The aim is a mean nearest-neighbour distance of 2.318 Å (tolerance 0.003 Å) for TiNiSi (Pnma), to be reached by varying the thickness of a film with (001) faces. Calculations use PBEsol in the unnamed code. The accessible settings are restricted to 3.5, 7, 10.4 and 13.9 Å.

A first calculation at 7 Å returns 2.369 Å.
The value is too high. To learn which way to move, a second run at 3.5 Å is made, giving 2.317 Å.
This value falls inside the tolerance, which concludes the search.